**The change in volume per atom of oxygen-doped crystals that contain nitrogen and the selection of a candidate**

The question was which of 13 oxygen-doped crystals that contain nitrogen had a change in volume per atom of −0.33 %, within 0.07 %. The change in volume per atom was calculated with PBE in VASP, one candidate at a time.

Previous calculations supplied the distance to the site's neighbours of all candidates, which are set out in the following table.

\begin{tabular}{lrrr}
\hline
candidate & crystal structure & defect & mean distance to neighbours (Å) \\
\hline
Si3Ge3N8 & R-3m & O-doped, cell of 28 atoms & 2.025 \\
Ga5InN6 & Cm & O-doped, cell of 36 atoms & 2.100 \\
SiGe5N8 & R-3m & O-doped, cell of 28 atoms & 2.050 \\
Al2GaIn3N6 & P3m1 & O-doped, cell of 36 atoms & 2.158 \\
Ga3AlN4 & Pm & O-doped, cell of 32 atoms & 2.041 \\
AlB2N3 & Imm2 & O-doped, cell of 30 atoms & 1.743 \\
Hf3CN2 & P-3m1 & O-doped, cell of 24 atoms & 2.343 \\
Al2GaN3 & P-3m1 & O-doped, cell of 48 atoms & 2.161 \\
Si2GeN4 & Cc & O-doped, cell of 28 atoms & 1.883 \\
Sc5InN6 & P2/m & O-doped, cell of 24 atoms & 2.307 \\
GaInAsN & R3m & O-doped, cell of 28 atoms & 1.978 \\
TaNbN & P31m & O-doped, cell of 27 atoms & 2.184 \\
Hf4CN3 & Pm-3m & O-doped, cell of 32 atoms & 2.360 \\
\hline
\end{tabular}

Earlier results for oxygen-doped crystals that contain nitrogen had shown that those with a larger distance to the site's neighbours mostly had a smaller change in volume per atom, and this guided the choice.

The first candidate was O-doped Hf3CN2, whose change in volume per atom came out at −0.61 %. The result fell short of the target, and a candidate with a smaller distance to the site's neighbours was chosen, O-doped Sc5InN6 at 2.307 Å. This gave −0.28 %. With this, the crystal in question had been found, and the search concluded.